CsCdI2Cl (Pmmm): adjusting biaxial strain in the (010) plane to reach a chosen mean nearest-neighbour distance

This section searches for the biaxial strain in the (010) plane that brings the mean nearest-neighbour distance of CsCdI2Cl (Pmmm) to 3.037 Å, within 0.001 Å. All runs use PET-MAD-S 1.6 in UPET. Our runs are limited to the settings -1, -0.5, 0, +0.5 and +1 %.

At 0 %, our first run yields 3.042 Å. The current value is too high, and stretching a crystal usually moves its atoms apart. The next setting is therefore -0.5 %. It returns 3.040 Å.

Drawing a straight line through the last two results, we place the target at about -1.25 %. At -1 %, the nearest setting we can use, the result is 3.037 Å. This meets the target of 3.037 Å within the tolerance, and the search finishes after three runs.